## Screening crystals that contain phosphorus by band gap

This section searches 11 crystals that contain phosphorus for a band gap of 0.95 eV within 0.06 eV. Each candidate is calculated in turn with evGW0@r2SCAN in VASP 6.6.1. The crystal structures come from an earlier relaxation with r2SCAN.

For all candidates, the mean atomic mass is known in advance, as the following table shows.

| candidate | mean atomic mass (u) |
|---|---|
| Ge2PN3 (P2_1) | 36.38 |
| Ga3As2P (I-4m2) | 65.00 |
| Ga3SbAsP (Cm) | 72.80 |
| Zn2Sn2As3P (C2) | 77.99 |
| AuP2 (P2_1/c) | 86.31 |
| CdP2 (Pna2_1) | 58.12 |
| Al3As2P (I-4m2) | 43.63 |
| Na2Mg2SbP (P4mm) | 41.22 |
| Zn2Si2As3P (C2) | 55.33 |
| AlGa2P3 (I-4m2) | 43.23 |
| Si2PN3 (P2_1) | 21.53 |

For crystals that contain phosphorus, earlier results link a higher mean atomic mass to a mostly smaller band gap, and the search relies on this link.

For the first candidate, Ga3SbAsP, the calculation yields 1.44 eV. Since the result is too high, the next candidate has a higher mean atomic mass. We choose AuP2 (86.31 u) and obtain 0.26 eV. A straight line through the last two results puts the target at a mean atomic mass of about 78.41 u. Of the remaining candidates, Zn2Sn2As3P comes closest, with 77.99 u, and gives 0.97 eV. The value lies within the tolerance, so this is the crystal in question and no further candidates need checking.